Task: tune the pressure until Ta2S5 (Cmmm) has a density of 5.523 g/cm³, within 0.020 g/cm³. All runs are PET-OMAD-S in UPET 0.3.1. The available settings are limited to 0, 1.5, 3 and 4.5 GPa, and the answer must be sought among these.

Run 1 at 0 GPa gives 5.193 g/cm³. The value so far is too low. Since pressure raises the density, the next run uses 1.5 GPa, which gives 5.304 g/cm³. A straight line through the last two runs hits the target at about 4.5 GPa. The nearest available setting is 4.5 GPa, which gives 5.511 g/cm³. That is within the tolerance, so the search stops here after three runs.